# Step by step: reaching a chosen volume per atom in MnCo2Pb (Heusler) by changing the strain along [001] under uniaxial stress

Here we search for the strain along [001] under uniaxial stress that gives MnCo2Pb (Heusler) a volume per atom of 13.568 Å³, with a tolerance of 0.004 Å³, by running PBEsol calculations in VASP 6.6.1. Runs are available at -1.5, -0.75, 0, +0.75 and +1.5 % and at no other settings.

To begin, we try +1.5 %. The result is 13.588 Å³. The value so far is too high. We know that stretching a crystal usually gives it more volume, so the next setting to try is 0 %. It gives 13.544 Å³.

A linear estimate from the last two runs points to about +0.82 %. The nearest setting available is +0.75 %, and there the result is 13.566 Å³. We are now close enough to the target of 13.568 Å³, and the search is complete after three runs.